Search among 11 crystals that contain germanium for a Drude plasma energy of 5.257 eV, within 0.100 eV. Each Drude plasma energy is calculated separately, with r2SCAN in the unnamed code. Each candidate has a known Fermi velocity from earlier work. The values are these:

| candidate | structure | mean Fermi velocity (×10⁵ m/s) |
|---|---|---|
| MoGe | WC type | 4.338 |
| Sc2GeS | R-3m | 5.159 |
| WGeC2 | P-4m2 | 5.611 |
| TiMoGe2 | P4mm | 5.497 |
| TaWGe | P3m1 | 5.472 |
| Sc2GeSe | R-3m | 5.574 |
| SrGe2 | P6/mmm | 7.358 |
| TiIrRuGe | P4mm | 2.938 |
| NbRuGe | P-6m2 | 6.005 |
| ZrTaGe2 | P4/mmm | 4.896 |
| PtSiGe | half-Heusler | 9.674 |

Earlier results for crystals that contain germanium show a trend. Those with a higher Fermi velocity mostly have a higher Drude plasma energy. This guides the choice. Start with ZrTaGe2. Result: 4.425 eV. Since the result is too low, the next candidate has a higher Fermi velocity. This is NbRuGe, with 6.005 ×10⁵ m/s. Its result: 5.557 eV. Linear estimate from the last two results: a Fermi velocity of about 5.711 ×10⁵ m/s. The nearest remaining candidate is WGeC2 (5.611 ×10⁵ m/s). Result: 5.872 eV. With WGeC2 the result got worse, not better. So the Fermi velocity is not the whole story. The search continues. Since the result is too high, the next candidate has a lower Fermi velocity. This is Sc2GeS, with 5.159 ×10⁵ m/s. Its result: 2.855 eV. Draw a straight line through the last two results. The target falls at a Fermi velocity of roughly 5.519 ×10⁵ m/s. Next: TiMoGe2, with 5.497 ×10⁵ m/s. It gives 5.168 eV. This is the crystal that was sought.